For SnSeS (P3m1), the pressure is sought at which the minimum direct gap comes to 1.74 eV (within 0.01 eV). Calculations with G0W0@PBE in ABINIT 10.8.3 were used for this. Structural relaxation was done separately with PBE+D3(BJ), and the relaxed structures were used as input. Apart from 0, 1, 2 and 3 GPa, no settings are accessible to the runs.

A first calculation was made at 0 GPa, giving 1.90 eV.

1 GPa was taken next, giving 1.82 eV. This follows because the first run, made at an extreme setting, was too high, so only settings on one side were left.

The linear estimate based on the last two points is about 2.0 GPa. Since 2 GPa is the nearest setting that can be used, it was run next and yields 1.77 eV.

From a straight line through the two most recent results, the target should be met near 2.6 GPa. The run was made at 3 GPa, the nearest possible setting, giving 1.74 eV.

This falls within the tolerance, so the search is complete after four runs.